### Finding the biaxial strain in the (001) plane at which ZnCr2O4 (spinel) reaches a given in-plane stress

For ZnCr2O4 (spinel), the in-plane stress depends on the biaxial strain in the (001) plane. Using r2SCAN in the unnamed plane-wave code, we search for the biaxial strain in the (001) plane that gives 3.392 GPa, within 0.700 GPa. Consider only -2.4, -1.2, +1.2 and +2.4 %, since runs at any other setting are not possible here.

At -1.2 %, the calculation yields -3.312 GPa.

The current result is too low. It is known that more stretching needs more tensile stress. The search therefore moves to +1.2 %, which gives 3.174 GPa.

This lies within the tolerance, and the search ends.